The goal is to find, among 11 films that contain germanium, one with a work function of 4.48 eV to within 0.05 eV. We compute the work function candidate by candidate, using PBEsol in Quantum ESPRESSO. Here is the mean nearest-neighbour distance for every candidate, taken from earlier calculations:

<table>
<tr><th>candidate</th><th>crystal structure</th><th>film</th><th>mean nearest-neighbour distance (Å)</th></tr>
<tr><td>HfTiGe2(010)</td><td>Amm2</td><td>7.6 Å</td><td>2.6637</td></tr>
<tr><td>NaAlGe(100)</td><td>P4/nmm</td><td>10.4 Å</td><td>2.7417</td></tr>
<tr><td>NiPdGe2(100)</td><td>Pmn2_1</td><td>5.2 Å</td><td>2.3532</td></tr>
<tr><td>RuGe2(111)</td><td>–</td><td>14 Å, Ge at the surface</td><td>2.4877</td></tr>
<tr><td>SiGePbC(11-20)</td><td>R3m</td><td>5.7 Å</td><td>2.0738</td></tr>
<tr><td>HfCuGe(001)</td><td>I4/mmm</td><td>20.0 Å</td><td>2.5936</td></tr>
<tr><td>Ti2NiPtGe2(11-20)</td><td>R3m</td><td>6.1 Å</td><td>2.3865</td></tr>
<tr><td>CoPdGe2(100)</td><td>Pmn2_1</td><td>10.2 Å</td><td>2.3447</td></tr>
<tr><td>Ni2Ge(11-20)</td><td>P6_3/mmc</td><td>7.9 Å</td><td>2.3492</td></tr>
<tr><td>PdGe(001)</td><td>Pnma</td><td>6.2 Å</td><td>2.4747</td></tr>
<tr><td>ZrGe2(001)</td><td>Cmcm</td><td>7.5 Å</td><td>2.6197</td></tr>
</table>

Earlier results for films that contain germanium show that those with a larger mean nearest-neighbour distance mostly have a smaller work function, so we use that to choose.

We start with Ni2Ge(11-20), whose work function comes out as 4.99 eV. The result exceeds the target, and the search turns to a larger mean nearest-neighbour distance. The choice is HfCuGe(001), at 2.5936 Å, which yields 3.48 eV. Drawing a straight line through these two points, the target falls near a mean nearest-neighbour distance of 2.4317 Å. Closest among the remaining crystals is PdGe(001) (2.4747 Å), which gives 4.45 eV. That matches 4.48 eV, so the search ends here after three runs.